The aim is to find which of 9 crystals that contain gallium has a band gap of 1.093 eV, within 0.040 eV. The band gap is calculated for one candidate at a time with PBE in GPAW 26.7.0. These calculations used structures relaxed in advance with PBEsol.

The table below lists each candidate together with its mean atomic mass, which is already known.

```json
[
  {"candidate": "Ga3Sb2As (Imm2)", "mean atomic mass (u)": 87.9},
  {"candidate": "ScNbAlGaSb2 (Cm)", "mean atomic mass (u)": 79.7},
  {"candidate": "GaCdPt (half-Heusler)", "mean atomic mass (u)": 125.7},
  {"candidate": "ScGaTe2H2 (Pmm2)", "mean atomic mass (u)": 62.0},
  {"candidate": "Y3GaN4 (P3m1)", "mean atomic mass (u)": 49.1},
  {"candidate": "GaAlAs2 (Pmc2_1)", "mean atomic mass (u)": 61.6},
  {"candidate": "GaInSbP (I2_12_12_1)", "mean atomic mass (u)": 84.3},
  {"candidate": "AlGaAg2Te2Se2 (C2)", "mean atomic mass (u)": 90.7},
  {"candidate": "Al2Ga3InN6 (P3m1)", "mean atomic mass (u)": 38.5}
]
```

Earlier results for crystals that contain gallium show that a higher mean atomic mass mostly goes with a smaller band gap. This tendency guided the choice of candidates.

The search begins with Y3GaN4, which gives 0.939 eV.

To raise the result, a candidate with a lower mean atomic mass is selected: Al2Ga3InN6 (38.5 u), giving 1.080 eV.

Its value lies within the tolerance, and it is thus the crystal sought.